This section shows how to search a set of 13 crystals that contain niobium for a mean nearest-neighbour distance of 2.867 Å, within 0.030 Å. The mean nearest-neighbour distance of each candidate is calculated in turn with PET-MAD-S 1.6 in UPET 0.3.1.

Before we begin, we collect the known values of mean atomic mass for all candidates in a table.

```
candidate    structure  mean atomic mass (u)
KNbO3             Amm2                 36.00
ZrTiNb2Si4        Pmmn                 54.66
NbMoN2            Pnnm                 54.22
TiNb3           P4/mmm                 81.65
NbBiTe4         P2_1/m                135.38
Ta3NbN5             Cm                 78.42
TaNbGa6           C2/m                 86.52
Ta2Nb2AsP3          Cm                 89.44
NbAs2             Pa-3                 80.92
Nb2Mo2Si7Ge       P4mm                 53.91
TaNbVC3           P3m1                 60.14
NbV8MoSi6        I-42m                 47.81
KLaNb2O6        P4/mmm                 45.98
```

Earlier results for crystals that contain niobium show that those with a higher mean atomic mass mostly have a larger mean nearest-neighbour distance. We use this trend to guide our choice. For the first run we choose Ta2Nb2AsP3, and obtain 2.540 Å. Since the value is too low, the next candidate should have a higher mean atomic mass. We take NbBiTe4 (135.38 u) and find 2.859 Å. This is the crystal we were looking for, and the search ends here after two runs.